Calculations with LDA in SIESTA were used to find the biaxial strain in its plane that brings the mean nearest-neighbour distance of C (single layer) to 1.448 Å within 0.003 Å. The computed settings are restricted to -2.4, -1.2, 0, +1.2 and +2.4 %.

At 0 %, the first calculation yields 1.430 Å. The result is too low. The side of the next step is fixed by the fact that stretching a crystal usually moves its atoms apart, and the run at +1.2 % gave 1.447 Å. The result agrees with the target of 1.448 Å within the tolerance, so no further runs were made.